Here the search runs over 8 crystals that contain tungsten, seeking a band gap of 0.6 eV within 0.1 eV. We compute one candidate at a time, with RPBE in GPAW. The crystal structures had been relaxed beforehand with a different method, PBE. For each candidate the mean atomic mass is known in advance, as shown in the following table.

| candidate | structure | mean atomic mass (u) |
|---|---|---|
| WMo2TeO12 | I4mm | 43.5 |
| WO3 | ReO3 type | 58.0 |
| WO3 | P6/mmm | 58.0 |
| HfWO5 | Pmn2_1 | 63.2 |
| WMoSi4 | Cmmm | 65.4 |
| HfWO4 | Cmmm | 71.1 |
| WP2O8 | Pnnm | 34.0 |
| Hf2Ta3WC6 | Cm | 96.3 |

We choose with a rule drawn from earlier results for crystals that contain tungsten: a higher mean atomic mass mostly means a smaller band gap. For the first candidate, WP2O8, the calculation gives 1.6 eV. To bring the value down, we pick WMoSi4, whose mean atomic mass of 65.4 u is higher. This yields 0.0 eV. That is too low, so next we take a crystal with a lower mean atomic mass: WMo2TeO12, whose mean atomic mass is 43.5 u. It gives 1.1 eV. That is too high, so next we take a crystal with a higher mean atomic mass: WO3 (ReO3 type), whose mean atomic mass is 58.0 u. It gives 0.6 eV. The search is therefore over: this crystal meets the requirement.